## Search of films with (110) faces by ionisation energy

Task: among 16 films with (110) faces, find one with an ionisation energy of 5.77 eV, within 0.10 eV. Each candidate is calculated in turn with PBE in VASP 6.6.1.

We already have the band gap of each candidate from earlier calculations. They are listed below.

| candidate | crystal structure | film | band gap (eV) |
|---|---|---|---|
| TiS2(110) | Pca2_1 | 12.7 Å | 0.6 |
| NbNO(110) | I4_1md | 5.6 Å | 1.9 |
| Al2O3(110) | C2/m | 8.6 Å | 3.2 |
| CsRbPtCl6(110) | F-43m | 7.4 Å | 2.1 |
| AgCl(110) | rock salt | 11.9 Å | 1.1 |
| Lu2Si2O7(110) | C2/m | 15.9 Å | 4.2 |
| Cs2PbCl6(110) | Fm-3m | 7.7 Å | 1.6 |
| Ge6P2N4O3(110) | – | 9 Å, P at the surface | 0.5 |
| MgCdO2(110) | P4/mmm | 9.2 Å | 0.5 |
| Si2Sn(110) | Imma | 7.7 Å, H-capped | 1.5 |
| Mg2ZnCdO4(110) | P4mm | 8.9 Å | 1.1 |
| MgZnCd2S2O2(110) | Amm2 | 3.5 Å | 2.3 |
| Cd2As2O7(110) | C2/m | 5.6 Å | 2.0 |
| RuOsAs4(110) | P2/m | 5.3 Å | 0.2 |
| LiZnN(110) | half-Heusler | 10.4 Å | 0.5 |
| Si(110) | diamond | 5.8 Å, H-capped | 1.5 |

Earlier results for films with (110) faces show that a larger band gap mostly goes with a higher ionisation energy. We use this to choose. The first candidate is LiZnN(110). Its ionisation energy comes out as 3.74 eV. That is too low. So a crystal with a larger band gap is next: MgZnCd2S2O2(110), with 2.3 eV. It gives 5.82 eV. This crystal matches the target. The search ends.